**Search for the pressure that sets the elastic constant C11 of LiGaTe2 (I-42d)**

At what pressure does the elastic constant C11 of LiGaTe2 (I-42d) reach 37.0 GPa, within 0.7 GPa? Calculations with PET-OMAD-S in UPET are used to answer this. The available settings are limited to 0, 0.5, 1 and 2 GPa.

At 0.5 GPa, the first run yields 41.3 GPa.

This exceeds the target. A second run at 1 GPa is needed to find the direction, and it gives 44.7 GPa.

A straight line through the last two runs reaches the target at about -0.13 GPa. The nearest available setting is 0 GPa, which gives 37.0 GPa.

With this result inside the tolerance, the search is complete after three runs.